At what biaxial strain in the (100) plane does the volume per atom of Al2Ga3In3N8 (Cm) reach 13.3 Å³, to within 0.1 Å³? We answer this with calculations using PBE in the unnamed code. Calculations can only be run at the following settings: -3, -1.5, 0, +1.5 and +3 %.

Starting at 0 %, we obtain 13.0 Å³. The current value is too low, and stretching a crystal usually gives it more volume. This points towards +3 %, where the result is 13.6 Å³. A straight line through the last two runs reaches the target at about +1.5 %. The nearest available setting is +1.5 %, which gives 13.3 Å³. This result is close enough to the target, so no further runs are needed.